To find the biaxial strain in the (111) plane at which the mean nearest-neighbour distance of SrSnO3 (cubic perovskite) comes to 2.214 Å (within 0.002 Å), I ran PBEsol calculations in GPAW. Runs were only possible at -1.5, 0, +1.5 and +3 %, so the answer is limited to those points.

First try: 0 %, which gives 2.196 Å. Here the physics helps: stretching a crystal usually moves its atoms apart. With the current value too low, the search moves to +1.5 %, giving 2.205 Å. The last two results, joined by a straight line, hit the target at roughly +3.0 %. So next is +3 %, giving 2.215 Å. Close enough: the result is within tolerance, and three runs were needed in total.